This section determines the share of S replaced by As at which Cu2WS4 (sheet) attains a maximum gap near the Fermi level of 1.09 eV, within 0.02 eV, using HSE03 calculations carried out in VASP. Relaxation of the crystal structures had been carried out with r2SCAN before the present calculations. Calculations are available at 0, 6.25, 12.5 and 25 % and at no other settings.

The search opens with a run at 0 %, which gives 2.27 eV. Too high a value from the first run, made at the end of the available range, leaves only one direction open. The next run therefore uses 12.5 % and gives 1.10 eV. With this result inside the tolerance, the search stops here, having taken two runs.